At which biaxial strain in the (001) plane does the mean nearest-neighbour distance of Ba2CaWO6 (Fm-3m) come to 2.1502 Å, within 0.0010 Å? Calculations with PBEsol, performed in VASP, are used to answer this. Calculations are available only at the following settings: -1.6, -0.8, 0, +0.8 and +1.6 %.

The first run, at +0.8 %, gives 2.1723 Å. The value so far is too high. Since stretching a crystal usually moves its atoms apart, the next run uses 0 %, which gives 2.1705 Å. The direction was correct but the step too short. Continuing to -0.8 % gives 2.1603 Å. Using a linear estimate from the last two runs, the target lies at about -1.59 %. The nearest available setting, -1.6 %, gives 2.1500 Å. The result agrees with the target of 2.1502 Å within the tolerance, so no further runs are needed.